A worked example: biaxial strain in the (0001) plane and the volume per atom of AlB2PN2 (P3m1)

Here we search for one setting. What biaxial strain in the (0001) plane brings the volume per atom of AlB2PN2 (P3m1) to 9.27 Å³? We accept any result within 0.02 Å³. The runs use GPAW 26.7.0 with r2SCAN. The available settings are -3, -2, -1 and 0 %. No values in between can be computed here.

First try: 0 %. This gives 9.59 Å³. So far the value is too high. Since stretching a crystal usually gives it more volume, the search moves to -2 %. That run gives 9.26 Å³.

That is within the tolerance, so the search ends. We can go one step further on paper. Interpolating between runs, 9.27 Å³ exactly would come at about -1.94 %.